**Mean nearest-neighbour distance of Ti3VC2N2 (R-3m) tuned by share of Ti replaced by Zr**

Calculations with PBE in VASP 6.6.1 were used to find the share of Ti replaced by Zr that brought the mean nearest-neighbour distance of Ti3VC2N2 (R-3m) to 2.14 Å, within 0.01 Å. The runs were limited to 0, 33.3, 50, 83.3 and 100 %. No other settings were possible.

First run at 100 %: 2.24 Å.

The result of the first run, made at an end of the range of settings, was too high. That left only the settings on one side. 83.3 % was tried next and gave 2.20 Å.

From a straight line through the last two points, the target lay at about 58 %. At 50 %, the nearest available setting, the result was 2.16 Å.

The last two results, joined by a straight line, put the target near 33 %. The next run was at 33.3 %, the closest available, and gave 2.14 Å.

That met the target within the tolerance. The search was closed after four runs.